Which of the films with (11-20) faces has the wanted ionisation energy

The target is an ionisation energy of 4.9 eV, within 0.1 eV. There are 13 films with (11-20) faces to choose from. Each is calculated in turn with PBEsol+D3(BJ) in VASP. Relaxation of the structures was done earlier, with PBEsol.

For each candidate, earlier calculations provide the band gap. These values are given in the table.

```
candidate          crystal structure             film  band gap (eV)
GaInBiAs(11-20)                  R3m           11.0 Å           0.32
Zn2TeS(11-20)                   P3m1            6.1 Å           2.10
Cd2AsBr(11-20)                  P3m1            8.9 Å           0.82
SiGe2Pb(11-20)                   R3m            4.2 Å           0.28
InBAsP(11-20)                   P3m1            7.4 Å           0.70
GeSn(11-20)                     P3m1  4.3 Å, H-capped           1.50
MgZnSe2(11-20)                   R3m           12.2 Å           2.08
AlBN2(11-20)                    P3m1           10.0 Å           2.61
ZnS(11-20)                       R3m            7.6 Å           2.63
GaBSb2(11-20)                    R3m            8.0 Å           0.27
Al3InSb3As(11-20)                R3m            8.7 Å           0.49
AgBiS2(11-20)                   R-3m            6.2 Å           0.70
AlGaInP3(11-20)                 P3m1            5.9 Å           0.51
```

For films with (11-20) faces, earlier results link the band gap and the ionisation energy. A larger band gap mostly means a higher ionisation energy. The choice of candidates follows this rule.

For MgZnSe2(11-20), the first candidate, the calculated ionisation energy is 5.9 eV. Since the value is too high, we move to a smaller band gap. The candidate is GaInBiAs(11-20) (0.32 eV), which gives 4.4 eV. By a linear estimate, the target needs a band gap of about 0.91 eV. Among the remaining crystals, Cd2AsBr(11-20) is closest at 0.82 eV. Its result is 5.2 eV. The result is above the target. The next choice is Al3InSb3As(11-20), with a smaller band gap of 0.49 eV. It gives 4.7 eV. The result is below the target. The next choice is InBAsP(11-20), with a larger band gap of 0.70 eV. It gives 4.9 eV. This matches the target of 4.9 eV. The search stops with this crystal.